The aim is to find the share of Sb replaced by P at which the mean nearest-neighbour distance of GaAlSb2 (Cm) reaches 2.634 Å, within 0.010 Å. This is determined from LDA calculations in SIESTA 5.4.2. No runs can be made at settings other than 0, 25, 50, 75 and 100 %.

The initial run is at 100 %. It gives 2.351 Å. Starting from an extreme setting gave a value that is too low. That leaves settings on one side only, and the next run, with 50 %, gives 2.453 Å. Continuing in the same direction, the next run is at 0 % and yields 2.640 Å. With this result the target of 2.634 Å is met within the tolerance, after three runs in total.